Among 9 crystals of space group R-3, we looked for a transverse speed of sound of 2.411 km/s to within 0.070 km/s, calculating one candidate at a time with MACE-MPA-0 in MACE. Values of volume per atom for all candidates were available from earlier calculations:

```
candidate   volume per atom (Å³)
Li2NbBiO6                  11.90
TaNbCu2O6                  11.47
LaScB2O6                   12.05
ScAlGa2O6                  10.53
SiPbB2O6                   10.61
MgNi4S6                    15.01
Mg6TeSeO12                 11.03
AlIn3O6                    12.06
La2CdSiO6                  12.65
```

Earlier results had shown that, for crystals of space group R-3, the volume per atom and transverse speed of sound mostly move in opposite directions, a larger volume per atom going with a lower transverse speed of sound. This informed the choice. The search began with TaNbCu2O6. Its transverse speed of sound was 3.001 km/s. The value was above the target. We moved to a larger volume per atom and took La2CdSiO6 (12.65 Å³), which gave 2.408 km/s. That matched the target of 2.411 km/s, and no further crystals were checked.